# Locating a crystal with a given maximum atomic spin moment among crystals of space group Pm that contain selenium

Using PBE+D3(BJ) in GPAW 26.7.0, we calculate the maximum atomic spin moment of 10 crystals of space group Pm that contain selenium one at a time until one comes to 1.306 μB, within 0.030 μB. For reference, the table below lists the volume per atom of every candidate, taken from earlier calculations.

```
candidate  volume per atom (Å³)
HfVSe3S                  20.869
VPtSe3S                  19.131
VSnSe3S                  21.887
TiVSe3S                  19.009
ZrVSe2S2                 20.130
VAlSe2S2                 19.015
ZrVTe2Se2                23.687
VAlTe2Se2                22.799
VGaSe2S2                 19.485
V2W2SeS7                 17.206
```

The choice is guided by what earlier results show for crystals of space group Pm that contain selenium, namely that a larger volume per atom mostly comes with a larger maximum atomic spin moment. We calculate ZrVSe2S2 first and obtain 1.077 μB. The result lies below the target. We therefore move to VSnSe3S, with a larger volume per atom of 21.887 Å³, and obtain 0.872 μB. The result for VSnSe3S moved away from the target, against the rule of thumb, so the volume per atom is evidently not all that counts. We continue the search. To bring the value up, we pick ZrVTe2Se2, whose volume per atom of 23.687 Å³ is larger. This yields 1.288 μB. Since the result lies within the tolerance, this is the crystal sought and no further candidates need checking.